I ask which of 10 crystals that contain zinc has a formation energy of -1.12 eV/atom, within 0.06 eV/atom, and calculate the formation energy for one candidate at a time with PBEsol in VASP 6.6.1. Each candidate's mean atomic mass is given below. These values are known before the search starts.

| candidate | mean atomic mass (u) |
|---|---|
| Zn3CdSe4 (Cm) | 78 |
| Mg3Zn3Se4S2 (Pmn2_1) | 54 |
| MnZn3 (Cu3Au type) | 63 |
| ZnAlRe2 (P4/mmm) | 116 |
| Zn2Cd3Se2S3 (Cm) | 72 |
| ZnSnBi2O6 (R3) | 70 |
| MgZnO2 (Pmmn) | 30 |
| Mg5Zn3S8 (R3m) | 36 |
| ZnBeTe2 (Pmc2_1) | 82 |
| ZnPdP4 (Pc) | 49 |

For crystals that contain zinc, earlier results show that a higher formation energy mostly comes with a higher mean atomic mass. This guides my choice among the candidates. A first calculation, for ZnBeTe2, gives a formation energy of -0.36 eV/atom. Since the result lies above the target, I choose a candidate with a lower mean atomic mass. It is Mg3Zn3Se4S2 (54 u), and the result is -0.98 eV/atom. The linear estimate through the last two points is a mean atomic mass of 48 u. The nearest candidate still open is ZnPdP4, with 49 u. The result is -0.25 eV/atom. The result for ZnPdP4 moved away from the target, against the rule of thumb, so mean atomic mass is not all that counts. I continue the search. To bring the value down I take MgZnO2, whose mean atomic mass of 30 u is lower. It yields -2.11 eV/atom. A straight line through the last two results puts the target at a mean atomic mass of about 40 u. Of the candidates left, Mg5Zn3S8 comes nearest with 36 u, and it gives -1.13 eV/atom. This crystal fits -1.12 eV/atom, and it ends the search after five runs.